Calculations with r2SCAN in VASP 6.6.1 are used to determine the pressure at which In4SiO8 (C2/m) has a density of 6.36 g/cm³, to within 0.04 g/cm³. It should be kept in mind that the calculations were restricted to 0, 4, 8, 12 and 16 GPa.

We begin at 0 GPa, where the calculation yields 6.04 g/cm³. The current value is too low, and the physics offers a clear guide here: pressure raises the density. Following this, the search turns to 8 GPa, where the value is 6.56 g/cm³. Fitting a straight line to the last two results gives an estimate of about 4.9 GPa. The nearest available choice is 4 GPa, where the calculation returns 6.36 g/cm³. That result is close enough to the target, so no further runs are needed. In total the search took three runs.